Matching a wanted change in volume per atom within lithium-doped crystals that contain silver

Which of 9 lithium-doped crystals that contain silver has a change in volume per atom of -0.32 %, within 0.02 %? The change in volume per atom is calculated with PBEsol in VASP 6.6.1, one candidate at a time.

Values of distance to the site's neighbours for the candidates, taken from earlier calculations:

```
candidate,crystal structure,defect,mean distance to neighbours (Å)
Cu3Ag2Se4,P-43m,"Li-doped, cell of 36 atoms",2.3386
Al3CuAg,P3m1,"Li-doped, cell of 30 atoms",2.6574
MgAg3,I4/mmm,"Li-doped, cell of 32 atoms",2.8587
GaAgTe2,I-42d,"Li-doped, cell of 32 atoms",2.6636
In4CuAg,I422,"Li-doped, cell of 24 atoms",2.7961
Mg3InAg4,R-3m,"Li-doped, cell of 32 atoms",3.0377
TiAg,P4/nmm,"Li-doped, cell of 32 atoms",2.8766
Zn3Ga2Ag3,Amm2,"Li-doped, cell of 32 atoms",2.7826
Cr2AgTe4,spinel,"Li-doped, cell of 28 atoms",2.6491
```

Among lithium-doped crystals that contain silver, those with a larger distance to the site's neighbours have mostly had a larger change in volume per atom in earlier results, and the choice of candidates follows this. First candidate: Li-doped Al3CuAg, giving -0.69 %. Too low. Next is Li-doped In4CuAg, whose distance to the site's neighbours is larger at 2.7961 Å, giving -0.75 %. With Li-doped In4CuAg, the result moves away from the target despite its distance to the site's neighbours. The search proceeds. Since the value is too low, the search moves to a larger distance to the site's neighbours: Li-doped TiAg (2.8766 Å), giving -0.31 %. This crystal meets the target -0.32 % within the tolerance and ends the search after three runs.